Finding the thickness of a film with (11-20) faces that gives BeO (wurtzite) a chosen minimum direct gap

This section finds the thickness of a film with (11-20) faces at which the minimum direct gap of BeO (wurtzite) comes to 6.011 eV, within 0.010 eV, using calculations with PBEsol in Quantum ESPRESSO 7.5. Calculations are available only at 5.4, 8.1, 10.8 and 13.5 Å.

At 13.5 Å, the first calculation gives 6.083 eV. The search began at the end of the range of settings, where the result came out too high. This leaves settings on one side only. With 10.8 Å the calculation gives 6.069 eV. Going further in the same direction, the next run is at 8.1 Å, which gives 6.018 eV. The target is reached within the tolerance, and the search finishes here.